Exercise: at which biaxial strain in the (001) plane does the mean nearest-neighbour distance of VAl3 (I4/mmm) reach 2.6915 Å, within 0.0060 Å? We answer this with r2SCAN+rVV10 calculations in VASP 6.6.1. Consider only 0, +1.2, +2.4 and +3.6 %, since runs at any other setting are not possible here.

The first run, at 0 %, gives 2.6423 Å. The value so far is too low. Since stretching a crystal usually moves its atoms apart, the next setting is +2.4 %. It gives 2.7057 Å.

The target lies between the results at 0 % and +2.4 %. The next run is therefore at +1.2 %, between them. It gives 2.6740 Å. No available setting meets the tolerance. The target 2.6915 Å falls between the results for +1.2 % and +2.4 %, which are adjacent settings. The closest result is 2.7057 Å, at +2.4 %. A straight line between the two results gives about +1.9 % for the target.